This page records a search for the number of layers that brings the band gap of MoS2 (P6_3/mmc) to 1.027 eV (tolerance 0.040 eV), using LDA in FLEUR. The crystal structures were relaxed with r2SCAN+D3(BJ) before these calculations. The only settings available for runs are 1, 2, 3 and 5 layers.

Starting at 1 layer, I get 1.680 eV. Since the starting setting was already an extreme one and the result was too high, I could only move in one direction. The next run, with 3 layers, gives 1.038 eV. This lies within the tolerance, which ends the search after two runs.